**A hunt through crystals of two elements for a given volume per atom**

The task: find, among 14 crystals of two elements, a crystal whose volume per atom comes within 0.9 Å³ of 5.4 Å³. UPET 0.3.1 computes one candidate after the other with PET-OMat-S+D3(BJ).

Below, each candidate appears with its known mean atomic mass.

```
candidate    structure  mean atomic mass (u)
CdTe       zinc blende                120.00
MgCl2        CdI2 type                 31.74
GaF3              R-3c                 31.68
MoS2          P6_3/mmc                 53.36
BN            wurtzite                 12.41
CdI2              P3m1                122.07
ZnSe            P4/nmm                 72.18
GaAs              Pa-3                 72.32
NaCl       zinc blende                 29.22
Na3Sb            Fm-3m                 47.68
SiC           P6_3/mmc                 20.05
SiS2            P2_1/c                 30.74
ZrS3            P2_1/m                 46.85
CdS                R3m                 72.23
```

The search draws on a trend in earlier results for crystals of two elements. Those with a higher mean atomic mass mostly show a larger volume per atom.

First up is Na3Sb, yielding 24.8 Å³.

To bring the value down, we try SiC, with a mean atomic mass of 20.05 u, which is lower. It returns 15.0 Å³.

That is too high, so we pick a crystal with a lower mean atomic mass: BN, with 12.41 u. It gives 5.9 Å³.

This is the crystal the search is after, found after three runs.